The question is which biaxial strain in the (001) plane gives Al2Ga2InP5 (I-4m2) a minimum direct gap of 1.338 eV, within 0.006 eV. Runs at several settings with PBEsol in Quantum ESPRESSO answer it. For reference, the available settings are -4.5, -3, -1.5 and 0 %, and no others.

We begin at -1.5 %, which gives 1.275 eV. Since the result is too low and the direction is not yet known, the next run is at -3 %. It yields 1.312 eV. A straight line through the last two runs reaches the target at about -4.1 %. The nearest available setting is -4.5 %, which gives 1.341 eV. With this, the target of 1.338 eV is reached within the tolerance, and no further runs are needed.